### Search over pressure for a target linear thermal expansion coefficient at 300 K in LiCoO2 (R-3m)

Task: find the pressure at which the linear thermal expansion coefficient at 300 K of LiCoO2 (R-3m) reaches 9.35 ×10⁻⁶/K, within 0.20 ×10⁻⁶/K. Calculations use PBEsol in VASP. No settings other than 0, 5, 10 and 15 GPa can be run.

A first run at 0 GPa gives a value of 11.27 ×10⁻⁶/K. With 10 GPa, the next run gives 8.12 ×10⁻⁶/K. This follows from the first run, which used the outermost setting and returned a value that was too high, so only one side of the range was left to search.

A straight line through the last two runs reaches the target at about 6.1 GPa. The nearest available setting, 5 GPa, gives 9.44 ×10⁻⁶/K. The search ends here, since the result is close enough to the target. Total: three runs.